**Tuning the lattice parameter a of HfSnO3 (cubic perovskite) by pressure**

This search varies the pressure for HfSnO3 (cubic perovskite). The target is a lattice parameter a of 4.0702 Å, give or take 0.0040 Å. The calculations use PBEsol in VASP 6.6.1. The settings available for runs are 0, 3, 6 and 12 GPa, and no others.

We start at 6 GPa. The result is 4.0524 Å. The value so far is too low. We know that pressure usually shortens the lattice parameters. This points to 0 GPa as the next setting. It gives 4.0943 Å. A linear estimate from the last two runs points to about 3.5 GPa. We run at 3 GPa, the closest setting available. The result is 4.0726 Å. This result meets the target. The search stops after three runs.

The following table collects every run, in order of execution.

| pressure (GPa) | a (Å) |
|---|---|
| 6 | 4.0524 |
| 0 | 4.0943 |
| 3 | 4.0726 |